Finding a crystal with a chosen band gap among crystals of four elements

Among 12 crystals of four elements, I looked for one with a band gap of 1.582 eV, within 0.200 eV. I calculated the band gap with HSE06 in VASP, one candidate at a time. I took the crystal structures as relaxed with PBEsol and did not relax them again. I already had the mean atomic mass of each candidate. The list follows.

```
candidate,structure,mean atomic mass (u)
LaAl2BiO6,P4_2/mcm,49.78
Li2AlGaTe4,Pc,77.62
Zr2TiSi3O12,P2,28.14
SiGeSn2O8,Cmm2,38.84
ZrHf2TiO8,P1,52.01
Ca2TiSnO6,Fm-3m,34.27
MgAl4CdO8,F-43m,26.62
CsZn4Bi2As,P4/mmm,110.91
Hf2TiPb3O9,P3m1,78.03
AlIn3Cu4O8,P2/m,47.10
NbCu3Se3S,R3m,69.06
Cs2Pb2Br3Cl3,P-4m2,102.63
```

Earlier results show that, among crystals of four elements, a higher mean atomic mass mostly goes with a smaller band gap. This guided which candidate I tried next.

1. The first candidate was Hf2TiPb3O9. Its band gap came out as 4.071 eV.
2. The result was above the target, so the next run was CsZn4Bi2As, with its higher mean atomic mass of 110.91 u. It gave 0.000 eV.
3. A linear estimate from the last two results points to a mean atomic mass of about 98.13 u. Among those left, Cs2Pb2Br3Cl3 with 102.63 u comes closest, and its result was 2.367 eV.

The search ended with no crystal found. From the rule I followed and the values collected so far, I expected the mean atomic mass of the wanted crystal to fall between 102.63 u and 110.91 u. No candidate left untried has a mean atomic mass in that interval. Of the crystals I did compute, Cs2Pb2Br3Cl3 came closest, with 2.367 eV.